## Finding the right biaxial strain in the (0001) plane for the volume per atom of Al4Te2SeS (P3m1)

For Al4Te2SeS (P3m1), we want a volume per atom of 25.293 Å³ (within 0.100 Å³) and ask which biaxial strain in the (0001) plane gives it. Calculations with CHGNet 0.3.0+D3(BJ) in the chgnet package were used to find out. Our choice was restricted to the settings we could actually run, which were -3, -1.5, 0, +1.5 and +3 %.

We started at +1.5 % and got 25.744 Å³. Our current value is too high. From physics we expect that stretching a crystal usually gives it more volume. Following that, we chose −1.5 %, and it gave 24.783 Å³. A straight line through the last two runs reaches the target at about +0.1 %. The nearest setting we can use is 0 %, and it gives 25.304 Å³. This is close enough to 25.293 Å³, and we are done after three runs.